Target: a volume per atom of 31.12 Å³, within 0.80 Å³. Candidates: 16 crystals with the rock-salt structure. Method: PBEsol+SOC in VASP 6.6.1, one calculation at a time.

Candidates and their known mean atomic mass:

```
candidate,mean atomic mass (u)
GeSe,76
ZrC,52
LaTe,133
SnSe,99
ZrN,53
RbF,52
LaN,76
PbTe,167
AgF,63
ZnTe,96
LiCl,21
TaC,96
NaCl,29
CdSe,96
CdTe,120
SnTe,123
```

Earlier data on crystals with the rock-salt structure help here. Those with a higher mean atomic mass tend to have a larger volume per atom. So the mean atomic mass points to the next candidate. First candidate: GeSe, giving 21.59 Å³. The result is below the target. So the next pick is LaTe, with a higher mean atomic mass of 133 u. It gives 32.61 Å³. Draw a straight line through the last two results. The target falls at a mean atomic mass of roughly 125 u. Next: SnTe, with 123 u. It gives 31.11 Å³. That is close enough to 31.12 Å³. This crystal is the answer.